# Searching among crystals with the fcc structure for a crystal with a chosen longitudinal speed of sound

The aim is to find which of 9 crystals with the fcc structure has a longitudinal speed of sound of 4.98 km/s, within 0.10 km/s, calculating one candidate at a time with PET-OMat-S in UPET 0.3.1. Each candidate's mean nearest-neighbour distance, taken from earlier calculations, appears in the following table.

```
candidate  mean nearest-neighbour distance (Å)
Ni                                       2.478
Au                                       2.938
Hf                                       3.164
Mg                                       3.185
Tc                                       2.735
Ru                                       2.694
Ca                                       3.903
Sc                                       3.267
Ir                                       2.738
```

For crystals with the fcc structure, earlier results indicate that longitudinal speed of sound mostly falls where mean nearest-neighbour distance is larger. The search uses this to pick candidates.

The search begins with Ca, which gives 4.22 km/s. The value lies below the target. A candidate with a smaller mean nearest-neighbour distance is needed. Sc, at 3.267 Å, gives 5.02 km/s. Here the result is within the tolerance around the target 4.98 km/s, so this is the crystal sought.